Goal: find which of 13 crystals of space group P-6m2 has a density of states near the Fermi level of 0.9 states/eV per atom, within 0.1 states/eV per atom. We calculate the density of states near the Fermi level one candidate at a time with TPSS in VASP. We take structures that were relaxed beforehand with PBEsol, not with the method of these calculations. Each candidate comes with a known mean atomic mass, as follows:

| candidate | mean atomic mass (u) |
|---|---|
| ScTaBO | 63.18 |
| MnGa2SiO6 | 31.85 |
| ScTaNO | 63.98 |
| VMoN2 | 43.73 |
| BaY2Zr | 101.59 |
| IrRu5 | 116.26 |
| ScTaGeO | 78.63 |
| CoRu5 | 94.05 |
| Ni2GeP | 55.25 |
| NbMoN2 | 54.22 |
| Sc2CuGeN4 | 35.26 |
| LaGaIn | 107.82 |
| TaMoN2 | 76.23 |

Within crystals of space group P-6m2, earlier results show that a higher mean atomic mass mostly means a higher density of states near the Fermi level. The search relies on this rule for these crystals only.

1. BaY2Zr goes first, with a density of states near the Fermi level of 1.3 states/eV per atom.
2. We need a lower value and turn to ScTaBO, with a lower mean atomic mass of 63.18 u. It returns 0.2 states/eV per atom.
3. From the last two results, a straight line places the target at a mean atomic mass of about 87.62 u. CoRu5, with 94.05 u, lies closest and yields 0.9 states/eV per atom.

This crystal fits 0.9 states/eV per atom, so the search closes after three runs.